## InCuC2O6 (R-3): setting the density by pressure

At which pressure does the density of InCuC2O6 (R-3) reach 4.88 g/cm³, within 0.01 g/cm³? Calculations with PBEsol in the unnamed code answer this. Sampling is restricted to 0, 1.5, 3 and 4.5 GPa, with nothing in between.

Starting at 3 GPa yields 4.95 g/cm³.

So far the result is too high. Because pressure raises the density, the search turns to 0 GPa. The run there gives 4.80 g/cm³.

A straight line through the last two runs reaches the target at about 1.6 GPa. The nearest available setting, 1.5 GPa, gives 4.88 g/cm³.

The target of 4.88 g/cm³ is met within the tolerance, and the search is complete after three runs.